For MoSn2 (P6_222), the share of Mo replaced by W is sought at which the density equals 11.963 g/cm³, with a tolerance of 0.100 g/cm³. The values are obtained from calculations with r2SCAN in the unnamed plane-wave code. Only the settings 0, 33.3, 66.7 and 100 % are accessible to calculation.

An initial calculation at 33.3 % yields 10.321 g/cm³.

This value is too low, and a single run does not indicate in which direction to proceed. A second run is therefore made at 66.7 %, giving 11.161 g/cm³.

A straight line through the last two runs reaches the target at about 99 %. The nearest available setting is 100 %, which gives 12.001 g/cm³.

This value lies within the tolerance, and the search concludes.

For reference, the runs are tabulated below in the order of their execution.

| share replaced (%) | density (g/cm³) |
|---|---|
| 33.3 | 10.321 |
| 66.7 | 11.161 |
| 100 | 12.001 |